Searching silicon-doped crystals that contain nitrogen for one with the wanted change in volume per atom

I looked for one of 14 silicon-doped crystals that contain nitrogen with a change in volume per atom of 4.11 % within 0.20 %, calculating the candidates one by one with PBEsol in the unnamed code. For each candidate, the distance to the site's neighbours is known from earlier work, and I've listed it below.

```
candidate   crystal structure                                                               defect  mean distance to neighbours (Å)
Al2GaB3N6                P3m1                                           Si-doped, cell of 48 atoms                             1.83
MgScGaSnN4                 Pm  Si-doped, +3.6% biaxial strain in the (100) plane, cell of 32 atoms                             2.45
Al2GaB2N5                 R3m                                           Si-doped, cell of 40 atoms                             1.75
ZrZnN2                   P3m1                                           Si-doped, cell of 36 atoms                             2.50
Cu3N                ReO3 type                                           Si-doped, cell of 32 atoms                             2.37
GaAl3N4                    Pm                                           Si-doped, cell of 32 atoms                             1.79
In3P2N                   P3m1                                           Si-doped, cell of 24 atoms                             2.56
Ge3N4                    P31c                                           Si-doped, cell of 28 atoms                             1.75
Zr8C3N5                    Cm                                           Si-doped, cell of 48 atoms                             2.46
AlGa5P3N3                P3m1                                           Si-doped, cell of 36 atoms                             2.41
B2PN                     P3m1                                           Si-doped, cell of 36 atoms                             1.93
Sc3Ga2InN6                 Cm                                           Si-doped, cell of 24 atoms                             2.01
TiN                 rock salt                                           Si-doped, cell of 54 atoms                             1.94
Nb5C2N3                 P-6m2                                           Si-doped, cell of 40 atoms                             2.38
```

I chose candidates with one trend in mind: in earlier results for silicon-doped crystals that contain nitrogen, those with a larger distance to the site's neighbours tend to have a larger change in volume per atom.

Si-doped B2PN was calculated first and gave a change in volume per atom of −0.14 %. Too low, so I moved to a crystal with a larger distance to the site's neighbours, namely Si-doped In3P2N (2.56 Å), which gave 4.08 %. So this is the crystal in question, and the search ended after two runs.